Finding the biaxial strain in the (010) plane that gives VSbBr8 (P2) a chosen density

The task is to find the biaxial strain in the (010) plane at which VSbBr8 (P2) has a density of 4.64 g/cm³, to within 0.01 g/cm³. The calculations use PBE+D3(BJ) in VASP. Only the following settings are available for runs: -4.5, -3, -1.5 and 0 %.

Starting at 0 %, we find 4.41 g/cm³. Because stretching a crystal usually lowers its density, a result that is too low points toward -1.5 %. Running at -1.5 %, we obtain 4.49 g/cm³. Drawing a straight line through the last two results, we expect the target near -4.3 %. We run at -4.5 %, the closest setting available, and obtain 4.64 g/cm³. The value falls within the tolerance, so no further runs are needed. In all, the search took three runs.